We searched 11 single layers for a maximum atomic spin moment of 1.468 μB (tolerance 0.100 μB), calculating one candidate after another with r2SCAN in VASP. Before the calculations, the structures were relaxed using PBEsol. Previous calculations provide the density of states near the Fermi level for every candidate, listed below.

| candidate | DOS within 0.2 eV of the Fermi level (states/eV per atom) |
|---|---|
| V3Se4S2 | 0.359 |
| MnFeP2Se6 | 0.477 |
| TaCrSe4 | 0.207 |
| VW2Se2S4 | 0.213 |
| VSnSe2S2 | 0.345 |
| Mn2FeO6 | 0.589 |
| VSn2S6 | 0.103 |
| FeBr2 | 0.763 |
| TaCrS4 | 0.206 |
| MnFeP2O6 | 0.482 |
| CrTe2 | 0.393 |

Among earlier results for single layers, those with a higher density of states near the Fermi level mostly have a larger maximum atomic spin moment, which guides the choice here.

We began with CrTe2, which gives 2.986 μB. That is too high, so next is a crystal with a lower density of states near the Fermi level: TaCrS4, at 0.206 states/eV per atom. It gives 2.802 μB. Above the target, hence a lower density of states near the Fermi level: VSn2S6, with 0.103 states/eV per atom, gives 1.095 μB. No crystal was found. On the evidence gathered and the rule steering the search, the density of states near the Fermi level ought to lie between 0.103 states/eV per atom and 0.206 states/eV per atom, and no untried candidate has a density of states near the Fermi level in that range. The best result was VSn2S6's, at 1.095 μB.